The task is to pick out, from 9 crystals of space group C2/m that contain carbon, a crystal whose formation energy is −0.9738 eV/atom within 0.0600 eV/atom. Candidates are run one after another with LDA in SIESTA. Table of mean nearest-neighbour distances for the candidates, taken from earlier calculations:

\begin{tabular}{lr}
\hline
candidate & mean nearest-neighbour distance (Å) \\
\hline
Hf2CN & 2.2495 \\
Hf2VWC4 & 2.1592 \\
Hf5C2N3 & 2.2435 \\
Li2C3 & 1.7055 \\
Ti4CN3 & 2.0944 \\
YCI & 2.2351 \\
MgZn2C3N6 & 1.4703 \\
ZrTa2C3 & 2.2221 \\
TaNbC2 & 2.2073 \\
\hline
\end{tabular}

Past results for crystals of space group C2/m that contain carbon: where the mean nearest-neighbour distance is larger, the formation energy is mostly lower. Choosing candidates on that basis.

For ZrTa2C3, taken first, the calculated formation energy is −0.8596 eV/atom. Too high, so next a crystal with a larger mean nearest-neighbour distance: Hf2CN (mean nearest-neighbour distance 2.2495 Å), which gives −1.8117 eV/atom. Result below target. Next candidate YCI, whose mean nearest-neighbour distance of 2.2351 Å is smaller. It gives −1.1407 eV/atom. Stopping the search here. Judging by the results and the rule behind the search, the wanted mean nearest-neighbour distance should lie between 2.2221 Å and 2.2351 Å, and there is no untried candidate in that range. Closest so far is ZrTa2C3 at −0.8596 eV/atom, against a target of −0.9738 eV/atom.